The search varies the pressure until the band gap of KLiNb2O6 (R32) matches 2.17 eV within 0.01 eV, using PBE in Quantum ESPRESSO. Before these calculations, a relaxation with PBEsol fixed the crystal structures. Only the settings 0, 3, 6 and 12 GPa are available for this search.

The initial setting is 0 GPa, and the result is 1.99 eV. The opening run takes the outermost setting and falls short of the target. No setting lies further out, so the next candidate is 3 GPa. It gives 2.05 eV. The last step moved the right way but not far enough, so the next run goes further, to 6 GPa. It gives 2.10 eV. By a linear estimate from the last two runs, the target lies at about 10.2 GPa. At the nearest setting, 12 GPa, the result is 2.16 eV. This result is close enough to 2.17 eV, and the search ends after four runs.